### Finding the biaxial strain in the (110) plane that gives MgO2 (Pa-3) a target minimum direct gap

Goal: a minimum direct gap of 4.128 eV for MgO2 (Pa-3), within 0.004 eV, by varying the biaxial strain in the (110) plane. All runs use LDA in VASP 6.6.1. Runs are possible only at -0.5, 0, +0.5 and +1 %.

Run 1 at +1 %: 4.059 eV. The first run used an end of the available range and gave a value below the target. Only settings on one side remain, so 0 % is run next. It gives 4.125 eV. With this result inside the tolerance, the search for 4.128 eV is complete.